For MoTe2 (P6_3/mmc), the isotropic strain giving a band gap of 0.40 eV within 0.01 eV is sought by calculation (PBEsol, the unnamed code). Available settings for the runs: 0, +0.6, +1.2, +1.8, +2.4 and +3 %. No other values can be run.

Run 1, at 0 %, gives 0.33 eV. The starting setting was the end of the available range, and its value was too low. The search can move in one direction only. Next: +0.6 %, giving 0.40 eV. That meets the target 0.40 eV within tolerance. Search stopped after two runs.